# Target mean nearest-neighbour distance for ZrCrCN (R3m): search over biaxial strain in the (0001) plane

The aim is to find the biaxial strain in the (0001) plane at which ZrCrCN (R3m) has a mean nearest-neighbour distance of 2.1332 Å, to within 0.0010 Å. Calculations use PBEsol in VASP. We can run the calculation at -1.5, -1, -0.5 and 0 %, but not at any other setting.

A first run at 0 % yields 2.1361 Å.

So far the result is too high. It is known that stretching a crystal usually moves its atoms apart. This points to −0.5 % as the next setting, which yields 2.1301 Å. Between the neighbouring settings −0.5 % and 0 %, the result passes 2.1332 Å, but neither setting lands within the tolerance. The best available is 0 %, which gives 2.1361 Å. Interpolating linearly between the two results gives an estimate of about −0.24 %.